Which biaxial strain in its plane gives NiO (single layer) a net spin moment per atom of 0.632 μB? The tolerance is 0.004 μB. Runs with PBE in CP2K settle this. The permitted settings are -2, -1, 0, +1 and +2 %. Runs at other settings are not possible.

Starting at 0 % gives a value of 0.620 μB. The target is higher. With one run only, the way to go is unclear. The next run is at +2 %. It gives 0.653 μB.

A straight line through the two latest points reaches the target at roughly +0.7 %. The setting +1 % comes closest. The run there gives 0.630 μB. This lies within the tolerance, and the search ends.